The search covers 11 crystals of space group R-3m, with the goal of a density of 7.2 g/cm³ to within 0.2 g/cm³. Candidates are calculated one by one with PBEsol as implemented in SIESTA. The following table gives the known mean atomic mass of every candidate.

<table>
<tr><th>candidate</th><th>mean atomic mass (u)</th></tr>
<tr><td>TiNbGe2</td><td>71.5</td></tr>
<tr><td>Li4InAuSn2</td><td>72.1</td></tr>
<tr><td>TiCrC2</td><td>31.0</td></tr>
<tr><td>KYO2</td><td>40.0</td></tr>
<tr><td>InP</td><td>72.9</td></tr>
<tr><td>Cd7Se5S2</td><td>89.0</td></tr>
<tr><td>Zr3Hf2C5</td><td>69.1</td></tr>
<tr><td>Ti4C3N</td><td>30.2</td></tr>
<tr><td>AgBiSe2</td><td>118.7</td></tr>
<tr><td>ScAlN2</td><td>25.0</td></tr>
<tr><td>CoCuS2</td><td>46.6</td></tr>
</table>

Earlier results for crystals of space group R-3m show that those with a higher mean atomic mass mostly have a higher density. This guides the choice of candidates.

The calculation for ScAlN2, the first candidate, gives 4.2 g/cm³.

Because the last result is too low, the search moves to a crystal with a higher mean atomic mass, namely Cd7Se5S2 (89.0 u). The result is 6.8 g/cm³.

The value falls short of the target. The next choice is AgBiSe2, which has a higher mean atomic mass of 118.7 u, and the calculation gives 8.2 g/cm³.

The search ended without a match. Judging from the results so far and the rule that guided the search, the sought crystal should have a mean atomic mass between 89.0 u and 118.7 u, but none of the untried candidates falls in that range. The closest result, 6.8 g/cm³, belonged to Cd7Se5S2.